**Tuning Mg2Sn (antifluorite) to a wanted density by varying the pressure**

To find the pressure that brings the density of Mg2Sn (antifluorite) to 3.78 g/cm³ (within 0.01 g/cm³), I ran a series of PBEsol calculations with the unnamed code. The choice is limited to 0, 1, 2 and 3 GPa, so any answer has to be one of those.

The first run, at 0 GPa, gives 3.62 g/cm³.

The value so far is too low. Since pressure raises the density, the next setting to try is 2 GPa, and that gives 3.78 g/cm³.

The result is within the tolerance around the target, which ends the search after two runs.